**Screening crystals of space group Pmc2_1 for a target refractive index**

The aim of this search is to find which of 10 crystals of space group Pmc2_1 has a refractive index of 3.03, within 0.05. The refractive index is calculated for one candidate at a time with PBEsol in VASP 6.6.1. Earlier calculations provide the minimum direct gap for every candidate, as set out in the following table.

\begin{tabular}{lr}
\hline
candidate & minimum direct gap (eV) \\
\hline
GaAlP2 & 1.5 \\
NaHS & 3.0 \\
LiHS & 3.3 \\
GaAlN2 & 3.0 \\
ZnBeS2 & 3.2 \\
Al2AsP & 1.7 \\
KHS & 3.0 \\
ZnGeO2 & 2.1 \\
MgZnSe2 & 1.8 \\
ScInN2 & 2.2 \\
\hline
\end{tabular}

For crystals of space group Pmc2_1, a larger minimum direct gap has mostly been accompanied by a lower refractive index in earlier results. This relation is used to direct the search.

1. The search started from NaHS, for which the calculated refractive index is 1.63.
2. As the value is too low, the search moved to a smaller minimum direct gap, taking Al2AsP (1.7 eV). The outcome was 3.00.

This identifies the crystal sought, and no further candidates need to be examined.